The question here is which strain along [001] under uniaxial stress gives NaZn2Ge2 (I4/mmm) a transverse strain of 0.57 %, within 0.05 %. It is answered by a series of LDA calculations in GPAW 26.7.0. Calculations are available only at the settings -2, -1, +1 and +2 %.

The first run, at -1 %, gives 0.28 %. It is established that a crystal that is stretched in one direction usually shrinks across it. Since the value so far is too low, the search moved to -2 %, where the calculation gave 0.58 %. This is close enough to the target of 0.57 %, and the search stops.